The aim is to find the pressure at which the volume per atom of LaHO (Fddd) reaches 16.9 Å³, within 0.1 Å³. Calculations with r2SCAN+SOC in the unnamed code are used to answer this. The choice is limited to 0, 3, 6, 9 and 12 GPa, because runs were possible only at these settings.

At 0 GPa, the first calculation gives 17.5 Å³.

Up to this point the value was too high. It is known that pressure lowers the volume per atom, so the search moved to 6 GPa and obtained 16.4 Å³.

A straight line through the last two runs reaches the target at about 3.3 GPa. The nearest available setting is 3 GPa, which gives 16.9 Å³.

This meets the target within the tolerance, which ended the search.